The question is which of 11 crystals of space group Cc has a mean nearest-neighbour distance of 2.330 Å, within 0.010 Å. I calculated the mean nearest-neighbour distance for one candidate at a time, with PET-MAD-S 1.6 in UPET 0.3.1.

The candidates and their known mean atomic mass:

```
candidate  mean atomic mass (u)
Ga2SeS2                      57
GaCuTeS                      73
ZnHg2Te3                    142
LiAsSe2                      60
Ga2S3                        47
AlGaS3                       39
NaHgAsS3                     66
Be3Te2S                      52
Cu3I2Br                      87
GaInTeS2                     75
ZrTi3Si4                     43
```

I went by a trend seen in earlier results for crystals of space group Cc. Those with a higher mean atomic mass mostly have a larger mean nearest-neighbour distance. The first candidate is AlGaS3. Its mean nearest-neighbour distance comes out as 2.234 Å. The value is too low. Next came Ga2SeS2, with a higher mean atomic mass of 57 u. That gives 2.324 Å. That settles it, after two runs in total.